What pressure gives SrSe (rock salt) the wanted minimum direct gap

For SrSe (rock salt) I look for the pressure that brings the minimum direct gap to 3.09 eV, give or take 0.01 eV, using r2SCAN in VASP. Runs are possible at 0, 1, 2 and 4 GPa only, so I have to work with those points.

Starting point: 0 GPa, giving 3.24 eV.
Result of the first run too high, and that run used the extreme setting at its end of the range. So I can only move one way. 1 GPa gives 3.20 eV.
Taking the last two points as a straight line puts the target at roughly 3.8 GPa, so I go to 4 GPa, the nearest setting. It gives 3.09 eV.
That is within the tolerance, so I stop here after three runs.

For reference, here are all the runs, in the order I ran them.

```
pressure (GPa)  minimum direct gap (eV)
0                                  3.24
1                                  3.20
4                                  3.09
```